Problem: which of 11 crystals of space group I-4m2 has an effective electron mass of 0.691 mₑ, within 0.070 mₑ? The effective electron mass is calculated with r2SCAN in GPAW 26.7.0, one candidate at a time. The geometries come from an earlier relaxation with PBEsol. Previous calculations provide the band gap of all candidates. They are collected in the following table.

| candidate | band gap (eV) |
|---|---|
| YTaSi2O8 | 4.0 |
| Ga2InP3 | 1.7 |
| AlGa2N3 | 3.1 |
| Al2Ga5InN8 | 2.3 |
| AlB2PN2 | 1.3 |
| AlGa2Sb3 | 0.8 |
| LaAlS3 | 0.8 |
| Sc2AlN3 | 2.5 |
| In3As2P | 0.4 |
| GeSnO4 | 1.9 |
| YTaSiGeO8 | 4.0 |

Within crystals of space group I-4m2, earlier results show that candidates with a larger band gap mostly have a larger effective electron mass. The next candidate is chosen accordingly.

Ga2InP3 is calculated first and gives 0.150 mₑ.

The last result is too low, so the next candidate has a larger band gap: Sc2AlN3, with 2.5 eV. It gives 0.682 mₑ.

The result is within the tolerance, so this is the crystal that was looked for.